**Al2In3BN6 (P31m): setting the band gap by strain along [0001] under uniaxial stress**

For Al2In3BN6 (P31m), the question is which strain along [0001] under uniaxial stress gives a band gap of 0.67 eV, to within 0.01 eV. It is answered with PBE calculations in GPAW. The available settings are limited to -0.5, 0, +0.5 and +1 %.

The search starts at 0 %, which gives 0.77 eV.

Too high, but a single run cannot show which way to go. A second run at +1 % gives 0.67 eV. This is within the tolerance, so the search ends.